# Screening of crystals of space group P4/mmm for a prescribed Young's modulus

Which of 10 crystals of space group P4/mmm has a Young's modulus of 147 GPa, within 4 GPa? Candidates are calculated one after another with EAM in LAMMPS. The mean nearest-neighbour distance of each candidate is known from earlier calculations and is listed below.

```
candidate   mean nearest-neighbour distance (Å)
FePdPt2                                  2.6904
Fe8Co7Pd                                 2.4619
AgPt                                     2.7536
Fe8Co7Pt                                 2.4522
Fe8Co7Ni                                 2.4548
AlFeNi6                                  2.4901
Ni6PdPt                                  2.5360
Fe4CoNi2Cu                               2.5225
Al5Co                                    2.7456
MgZr2Ti                                  3.0338
```

Earlier results for crystals of space group P4/mmm show that those with a larger mean nearest-neighbour distance mostly have a lower Young's modulus. This is used to guide the choice of candidates.

The first candidate is AlFeNi6, with a Young's modulus of 161 GPa. This is too high, so a crystal with a larger mean nearest-neighbour distance is taken next: Ni6PdPt, with 2.5360 Å. It gives 182 GPa. The value for Ni6PdPt departs from the target despite the rule of thumb, indicating that the mean nearest-neighbour distance is not decisive by itself. The search proceeds. Since the value is too high, FePdPt2 is calculated next for its larger mean nearest-neighbour distance of 2.6904 Å. The result is 203 GPa. The result for FePdPt2 moved away from the target, against the rule of thumb, so the mean nearest-neighbour distance is not all that counts. The search is continued. Since the value is too high, MgZr2Ti is calculated next for its larger mean nearest-neighbour distance of 3.0338 Å. The result is 89 GPa. Since the value is too low, AgPt is calculated next for its smaller mean nearest-neighbour distance of 2.7536 Å. The result is 146 GPa. This crystal is therefore the one that was sought, and the search ends.